**Share of Sb replaced by Bi and the volume per atom of V3Sb2 (R-3m)**

At which share of Sb replaced by Bi does the volume per atom of V3Sb2 (R-3m) reach 18.533 Å³, within 0.080 Å³? Calculations with r2SCAN in VASP 6.6.1 answer this question. Runs are restricted to 0, 25, 50, 75 and 100 %, and no intermediate settings can be computed.

With the first setting, 100 %, the value is 19.132 Å³. Because the opening run already used the outermost setting and came out too high, the search could move in one direction only. The next run used 75 %, with the result 18.686 Å³. Still short of the target after a step in the right direction, the search moves on to 25 %, which gives 18.024 Å³. With the target bracketed by 25 % and 75 %, the run at 50 % follows, giving 18.267 Å³. No setting reaches the target. The results for the neighbouring settings 50 % and 75 % lie on either side of 18.533 Å³, but neither is within the tolerance. Closest is 75 %, at 18.686 Å³. A straight line between the two results crosses 18.533 Å³ at about 66 %.